### A target elastic constant C11 among crystals of four elements

Among 12 crystals of four elements, we search for one with an elastic constant C11 of 350 GPa within 10 GPa, calculating each candidate separately with PET-OMAD-S in UPET. Earlier calculations provide the formation energy of each candidate, as listed below.

| candidate | structure | formation energy (eV/atom) |
|---|---|---|
| MgZnHgTe3 | P3m1 | -0.43 |
| PdPtPbSb | P3m1 | -0.34 |
| ScGaInN3 | P-3m1 | -0.67 |
| CdSnTeSe | P3m1 | -0.29 |
| GeSnTeSe | R3m | -0.26 |
| Zr3Ta2Nb2N7 | R3m | -1.50 |
| In3AgAs2Se2 | P-4m2 | -0.28 |
| Mg2Cd6Se5S3 | R3m | -0.70 |
| Ga6SbAs2P3 | P3m1 | -0.29 |
| AlIn4Sb4As | R3m | -0.09 |
| ZrW2MoN4 | P3m1 | -0.72 |
| AlIn5Sb4P2 | P3m1 | -0.09 |

Among crystals of four elements, a higher formation energy has mostly come with a lower elastic constant C11 in earlier results. The search used this to decide which candidate to try.

1. For the first candidate, Ga6SbAs2P3, the result is 115 GPa.
2. Since the value is too low, the next candidate is ZrW2MoN4, with a lower formation energy of -0.72 eV/atom. Its result is 527 GPa.
3. From a straight line through the last two results, the target should lie at a formation energy of about -0.54 eV/atom. MgZnHgTe3, at -0.43 eV/atom, is the nearest of those left and gives 60 GPa.
4. A linear estimate from the last two results points to a formation energy of about -0.61 eV/atom. The closest remaining candidate is ScGaInN3, with -0.67 eV/atom, which gives 357 GPa.

The result matches the target of 350 GPa within the tolerance, so this crystal is the one sought.